Problem: find the pressure for which the lattice parameter b of TaNb4CN4 (Amm2) equals 2.940 Å within a tolerance of 0.002 Å. Calculations use PBE in VASP. Consider only 0, 4, 8 and 12 GPa, since runs at any other setting are not possible here.

We begin at 0 GPa and obtain 2.978 Å. The value so far is too high. Since pressure usually shortens the lattice parameters, the next setting is 8 GPa. It gives 2.952 Å. From the last two runs, a linear estimate gives 11.7 GPa. The run at the nearest setting, 12 GPa, yields 2.939 Å. This meets the target of 2.940 Å within the tolerance. The search ends after three runs.